**Searching among crystals with the zinc-blende structure that contain nitrogen for a given maximum zone-centre phonon frequency without LO shift**

This search runs through 9 crystals with the zinc-blende structure that contain nitrogen to find a maximum zone-centre phonon frequency without LO shift of 612 cm⁻¹, allowing 8 cm⁻¹. Calculations with PBE in CP2K are done for one crystal at a time. Earlier calculations give the mean nearest-neighbour distance for every candidate. The values are as follows.

| candidate | mean nearest-neighbour distance (Å) |
|---|---|
| BN | 1.5714 |
| FeN | 1.8327 |
| TaN | 2.0514 |
| VN | 1.9184 |
| InN | 2.1971 |
| HfN | 2.1182 |
| NbN | 2.0641 |
| ZrN | 2.1509 |
| CoN | 1.8436 |

In earlier results for crystals with the zinc-blende structure that contain nitrogen, the mean nearest-neighbour distance and the maximum zone-centre phonon frequency without LO shift mostly move in opposite directions: a larger mean nearest-neighbour distance comes with a lower maximum zone-centre phonon frequency without LO shift. The search uses this.

1. The first candidate is InN. Its maximum zone-centre phonon frequency without LO shift comes out as 435 cm⁻¹.
2. The result falls short of the target. The next candidate should have a smaller mean nearest-neighbour distance, and TaN, at 2.0514 Å, is chosen. It yields 374 cm⁻¹.
3. Contrary to the expected tendency, TaN lies further from the target than before. The mean nearest-neighbour distance alone does not decide the outcome, and the search goes on. A value below the target calls for a smaller mean nearest-neighbour distance. The choice is FeN, whose mean nearest-neighbour distance is 1.8327 Å, and its result is 624 cm⁻¹.
4. A straight line through the last two results puts the target at a mean nearest-neighbour distance of about 1.8432 Å. Of the remaining candidates, CoN is nearest, with 1.8436 Å. It gives 612 cm⁻¹.

The target was 612 cm⁻¹. This crystal meets it within the tolerance, so the search stops here.